### Finding a match for a given effective hole mass in crystals that contain yttrium

There are 13 crystals that contain yttrium. We need one with an effective hole mass of 0.363 mₑ within 0.080 mₑ. Each candidate is run separately with PBE in GPAW. The candidates and their minimum direct gap, as found in earlier calculations, are as follows.

```
candidate  structure  minimum direct gap (eV)
YAlN2         P4/mmm                    0.341
Y6TaNbO14       C2/m                    3.084
LaYAl2O6       I-42m                    3.682
YAl2InN4       P-42m                    1.795
Y2ScInN4       I-4m2                    0.861
YAlSe3           R3c                    1.497
Y2MgTe4        P-6m2                    1.121
Y2Se3           R-3c                    2.188
YTaO4           Cmmm                    2.706
Na2YAuF6       Fm-3m                    1.079
YNbO4         Pmc2_1                    2.972
YNbO4           Cmmm                    2.432
YInSi2O7          C2                    3.508
```

The choice follows a trend seen in earlier results. For crystals that contain yttrium, those with a larger minimum direct gap mostly have a larger effective hole mass.

First candidate: YAl2InN4. Its effective hole mass is 1.383 mₑ.

Too high. Next is a crystal with a smaller minimum direct gap: Y2ScInN4, at 0.861 eV. It gives 0.427 mₑ.

This is the crystal that was looked for. The search ends after two runs.